For NiSi2 (fluorite), the question is which share of Ni replaced by Ru gives a density of 5.7 g/cm³, with a tolerance of 0.1 g/cm³. The runs use PBE in VASP 6.6.1. Calculations are available only at 0, 50, 75 and 100 %.

The first run, at 0 %, gives 4.7 g/cm³. The search began at the end of the range of settings, where the result came out too low. This leaves settings on one side only. With 75 % the calculation gives 5.5 g/cm³.

The last two runs, joined by a straight line, point to about 94 %. The nearest setting on offer is 100 %. It gives 5.7 g/cm³. This meets the target of 5.7 g/cm³ within the tolerance, which ends the search.